The question was at which strain along [100] under uniaxial stress the uniaxial stress of Al8Ni5Cu2Ir (Cmmm) reached -1.950 GPa, within 0.200 GPa. We answered it with PET-OMat-S calculations in UPET 0.3.1. Runs were possible only at -2.4, -1.2, +1.2 and +2.4 %.

At +2.4 %, the first run gave 1.478 GPa. More stretching needs more tensile stress. The value so far was too high, so this fixed the side to search. We ran -1.2 % and obtained -0.903 GPa. A straight line through the last two runs reached the target at about -2.8 %. The nearest available setting was -2.4 %. It gave -2.018 GPa. The result was close enough to the target of -1.950 GPa. The search ended after three runs.